Finding the pressure at which CdO (rock salt) reaches a given maximum zone-centre phonon frequency without LO shift

We want to find the pressure that brings the maximum zone-centre phonon frequency without LO shift of CdO (rock salt) to 266.81 cm⁻¹, with a tolerance of 3.00 cm⁻¹, using PBEsol calculations in VASP. Only the settings 0, 2, 4, 6 and 8 GPa are open to calculation, so the search proceeds over this list alone.

The first run, at 0 GPa, gives 258.92 cm⁻¹.

The value from the first run, made at an extreme setting, is too low. Because no setting lies further out on that side, the search must turn toward the others, and the next run, with 2 GPa, gives 271.52 cm⁻¹.

The target of 266.81 cm⁻¹ falls between the results for 0 GPa and 2 GPa, two neighbouring settings, and neither of these results lies within the tolerance. The nearer is 2 GPa, at 271.52 cm⁻¹. If the result changed linearly between the two settings, the target would be reached at about 1.3 GPa.